The lattice parameter a of MgSn5O6 (Cm) should come to 9.978 Å, within 0.060 Å. The question is which pressure achieves this, and SevenNet-l3i5+D3(BJ) calculations in SevenNet settle it. Runs were possible at a fixed set of values, namely 0, 3, 6 and 9 GPa.

The search begins at 9 GPa, which gives 9.735 Å. So far the value is too low. Physics tells us that pressure usually shortens the lattice parameters. That points the search toward 6 GPa. The run there gives 9.980 Å. This result is close enough to the target of 9.978 Å. The search is over after two runs. An exact 9.978 Å would lie at about 6.02 GPa, if we interpolate between the runs.